## Selecting a crystal from the bismuth-doped crystals by its substitution energy

To find a crystal among 15 bismuth-doped crystals with a substitution energy of 5.08 eV (within 0.20 eV), candidates were calculated one after another at the PET-OMat-S level using UPET. For each candidate, the table below gives the distance to the site's neighbours obtained in earlier calculations.

```
candidate,crystal structure,defect,mean distance to neighbours (Å)
TiSeS,–,"Bi-doped, sheet, cell of 36 atoms",3.09
MgHfAl2O6,Imm2,"Bi-doped, cell of 40 atoms",2.38
SrCaTi2O6,I-42m,"Bi-doped, cell of 40 atoms",2.56
SnPbSeS,Pmm2,"Bi-doped, cell of 32 atoms",3.14
Ge2SiN4,Imma,"Bi-doped, cell of 28 atoms",2.18
HfSi2SnO8,I-4m2,"Bi-doped, cell of 36 atoms",2.08
LuSc2F9,Cmmm,"Bi-doped, cell of 24 atoms",2.25
Zr4CdSnC2,P-6m2,"Bi-doped, cell of 32 atoms",3.25
Si,Ia-3,"Bi-doped, cell of 64 atoms",2.71
Al2CdS4,spinel,"Bi-doped, cell of 28 atoms",2.65
GaAs,wurtzite,"Bi-doped, cell of 48 atoms",2.69
TiSnPb2O6,P4mm,"Bi-doped, cell of 40 atoms",2.26
PbI2,–,"Bi-doped, sheet, cell of 36 atoms",3.13
ZnCdSe2,P3m1,"Bi-doped, cell of 32 atoms",2.77
Ge2Sn4Te3Se3,Pm,"Bi-doped, cell of 24 atoms",3.10
```

Since earlier results for bismuth-doped crystals show that a larger distance to the site's neighbours mostly goes with a lower substitution energy, the candidates are chosen with this in mind. The search starts with Bi-doped Zr4CdSnC2, which yields a substitution energy of 0.61 eV. Since the result falls short of the target, we moved to a smaller distance to the site's neighbours and calculated Bi-doped SrCaTi2O6 (2.56 Å), obtaining 4.77 eV. On a linear estimate, the target should be met at a distance to the site's neighbours near 2.51 Å. Bi-doped MgHfAl2O6, with a distance to the site's neighbours of 2.38 Å, is the nearest of the remaining crystals and gives 5.01 eV. With this result, the search has found the crystal it was looking for, after three runs.